For BiIO (single layer), we search for the biaxial strain in its plane that brings the band gap to 1.43 eV, within 0.01 eV. Each run uses LDA in VASP. Only the settings 0, +0.75, +1.5 and +2.25 % are available for a run, and the search stays within them.

A first run at 0 % returns 1.55 eV. The search starts at the end of the available range, but the value there is too high. As a result, every remaining candidate lies on one side, and +1.5 % comes next. It yields 1.43 eV. With 1.43 eV at +1.5 %, the result lies close enough to 1.43 eV, and the search ends after two runs.